Which of 11 single layers reaches an electron affinity of 4.83 eV? A deviation of up to 0.10 eV is accepted. The candidates are calculated one after the other, using r2SCAN in VASP 6.6.1. The crystal structures had been relaxed with PBE before these calculations. Earlier calculations give the band gap for every candidate. The table lists them.

| candidate | band gap (eV) |
|---|---|
| InI | 2.5 |
| CrSBr | 1.0 |
| MoTeSe | 1.3 |
| Ga3Se2S | 2.4 |
| Cr3CoS4Br4 | 0.6 |
| GaSe | 2.3 |
| In3Se2S | 1.9 |
| CrCoS2Br2 | 0.5 |
| CaHgH4O4 | 2.3 |
| Al3Se2S | 2.3 |
| LiScCl4 | 3.6 |

The choice of candidates relies on earlier results for single layers. There, the electron affinity mostly falls as the band gap rises. Those with a larger band gap mostly have a smaller electron affinity.

GaSe is calculated first. It gives 3.84 eV. Too low. The next pick is MoTeSe, whose band gap is smaller, at 1.3 eV. It gives 3.92 eV. Since the value is too low, Cr3CoS4Br4 follows. Its band gap of 0.6 eV is smaller. The calculation gives 5.88 eV. A linear estimate from the last two results gives a band gap of about 1.0 eV. The closest remaining candidate is CrSBr, with 1.0 eV. Its result is 5.58 eV. Outcome: no crystal found. Range expected for the band gap: 1.0 eV to 1.3 eV. This range follows from the results so far and the search rule. No untried candidate lies within it. Closest result: 5.58 eV, obtained for CrSBr. Runs made in total: four runs.